In this example, the question is at which biaxial strain in the (001) plane the volume per atom of Nb5V2C3N4 (Imm2) reaches 9.90 Å³, within 0.03 Å³. To answer it, we run calculations with PBEsol in Quantum ESPRESSO. You cannot pick any value you like here. Runs are possible at -2.4, -1.2, 0, +1.2 and +2.4 %, and at no other settings.

As a first run, we take 0 %. This gives 10.18 Å³.

So far the value is too high. Since stretching a crystal usually gives it more volume, the next setting should lie on the side this points to, so we try −1.2 %. It gives 10.05 Å³.

From the last two runs, a linear estimate puts the target at roughly −2.6 %. We take −2.4 %, the nearest available setting, and obtain 9.92 Å³.

Since this lies within the tolerance, no further runs are needed.